The question here is at which share of Ta replaced by V the lattice parameter c of Ta2O5 (C2/c) reaches 5.542 Å, within 0.007 Å. It is answered with HSE06 calculations in the unnamed code. For this question the available runs cover 0, 25, 50, 75 and 100 % only.

The opening run is made at 25 % and comes out at 5.482 Å. The value is too low so far, and with a single data point the direction is not yet known. The second run, at 75 %, comes out at 5.398 Å.

The last step went the wrong way, so the next run is at 0 %, on the other side, and gives 5.539 Å. This result lies within the tolerance, and the search ends.

Below, the same runs are set out one per row, following the order in which they were made.

| share replaced (%) | c (Å) |
|---|---|
| 25 | 5.482 |
| 75 | 5.398 |
| 0 | 5.539 |